# Screening crystals that contain sulfur for a target density

Which of 11 crystals that contain sulfur has a density of 4.788 g/cm³, within 0.080 g/cm³? The density is calculated with PBE+D3(BJ) in VASP 6.6.1, one candidate at a time.

Below, each candidate is listed with its mean atomic mass, which is known beforehand.

```
candidate      structure  mean atomic mass (u)
GaCuS2            P4/mmm                  49.3
NbMoSeS3              Cm                  60.7
AlPTe2S2              C2                  62.9
MoSeS                R3m                  69.0
TaNbH2S6              R3                  46.8
TiSn2Se5S             Cm                  79.1
WMoSe2S2            P3m1                  83.6
WSnTeS3             P3m1                  87.7
Sb2SeS2             Pnma                  77.3
TaReMo2S8          P-6m2                  68.0
BiSb3Te2Se2S2         Cm                 105.2
```

For crystals that contain sulfur, earlier results show that mean atomic mass and density mostly rise together: a higher mean atomic mass usually means a higher density. The choice follows from this.

For the first candidate, Sb2SeS2, the calculation gives 5.273 g/cm³. Too high. A lower mean atomic mass should help, so the next candidate is TaReMo2S8, with a mean atomic mass of 68.0 u. It gives 6.407 g/cm³. For TaReMo2S8, the value went the wrong way, contrary to the rule of thumb. The mean atomic mass clearly does not decide everything, and we go on. To bring the value down, we pick a crystal whose mean atomic mass is lower: TaNbH2S6, at 46.8 u. The result is 4.841 g/cm³. This crystal meets the target of 4.788 g/cm³ within the tolerance, so it is the one we wanted.